Problem: at which thickness of a film with (100) faces does the density of states near the Fermi level of Ti3Cr2N5 (C2/m) reach 0.363 states/eV per atom, within 0.010 states/eV per atom? Calculations with PBEsol in the unnamed code answer this. At settings other than 4.3, 8.5, 12.8 and 17 Å, no runs are possible.

To begin, 4.3 Å is tried, giving 0.688 states/eV per atom.

Result of the first run: too high, at an extreme setting. That leaves the settings on one side only. Next: 8.5 Å, which gives 0.422 states/eV per atom.

The last step went the right way but not far enough, so the next run is at 12.8 Å, further on. It gives 0.402 states/eV per atom.

The value moved toward the target without reaching it. Going further, to 17 Å, gives 0.368 states/eV per atom.

The search therefore ends here, after four runs, with a result close enough to 0.363 states/eV per atom.